Screening of films with (110) faces for ionisation energy

For 14 films with (110) faces, the question is which one reaches an ionisation energy of 5.54 eV within 0.10 eV. One candidate after another is calculated with PBEsol, using Quantum ESPRESSO. For each candidate, the band gap is known from earlier calculations and is given here.

| candidate | crystal structure | film | band gap (eV) |
|---|---|---|---|
| CdSnAs2(110) | I-42d | 8.6 Å | 0.60 |
| HgCdTe2(110) | Pmc2_1 | 8.0 Å | 0.98 |
| Ga2InP3(110) | Cmc2_1 | 11.6 Å | 1.47 |
| AlCuSe2(110) | I-42d | 3.9 Å | 2.45 |
| HgS(110) | zinc blende | 12.5 Å | 0.38 |
| KF(110) | rock salt | 11.3 Å | 4.82 |
| InP(110) | zinc blende | 10.4 Å | 0.98 |
| Zn2CdO3(110) | I4/mmm | 4.5 Å | 0.42 |
| TaBO4(110) | I4_1/amd | 6.6 Å | 3.38 |
| CsRbNiF6(110) | F-43m | 9.2 Å | 1.52 |
| ZrSiSO3(110) | – | 9 Å, S at the surface | 2.07 |
| Hg3SeS2(110) | – | 12 Å, Se at the surface | 0.28 |
| TiSnS4(110) | – | 8 Å, S at the surface | 0.58 |
| GeSnSeS(110) | Pmc2_1 | 5.8 Å | 1.24 |

Guided by earlier results for films with (110) faces, in which a larger band gap mostly came with a higher ionisation energy, the search picks its candidates accordingly.

For the first candidate, CsRbNiF6(110), the ionisation energy comes out as 7.53 eV.

The value is above the target. Moving to a smaller band gap, the search turns to HgS(110) (0.38 eV), which gives 5.51 eV.

At 5.51 eV, the result for HgS(110) lies within the tolerance, completing the search after two runs.